# A target electron affinity among films that contain sulfur

We search 8 films that contain sulfur for an electron affinity of 3.8 eV, within 0.1 eV, calculating one candidate after another with r2SCAN in VASP 6.6.1. The atoms sit where a prior PBEsol relaxation put them.

Earlier calculations provide the band gap for every candidate, listed in the following table.

| candidate | crystal structure | film | band gap (eV) |
|---|---|---|---|
| Sn7Se5S2(110) | C2/m | 8.1 Å | 0.8 |
| MgS(001) | rock salt | 15.5 Å | 3.5 |
| AgGaS2(110) | I-42d | 16.0 Å | 1.9 |
| Pb3TeSeS(110) | I4mm | 9.3 Å | 0.9 |
| Y3P3S2O10(100) | – | 10 Å, S at the surface | 3.3 |
| Mg2SeS(11-20) | R-3m | 3.8 Å | 2.4 |
| Na3PTeS3(001) | – | 14 Å, Te at the surface | 2.0 |
| TiSnS4(110) | – | 8 Å, S at the surface | 0.9 |

In earlier results for films that contain sulfur, the electron affinity was mostly smaller where the band gap was larger. This tells us which candidate to try next.

We start with Mg2SeS(11-20): 3.2 eV. Too low, which points to a smaller band gap. AgGaS2(110), at 1.9 eV, gives 4.2 eV. Fit a straight line to the last two results and the target falls at a band gap of roughly 2.1 eV. We take Na3PTeS3(001), with 2.0 eV, and get 3.9 eV. That is close enough to 3.8 eV. This crystal is the answer, and the search took three runs.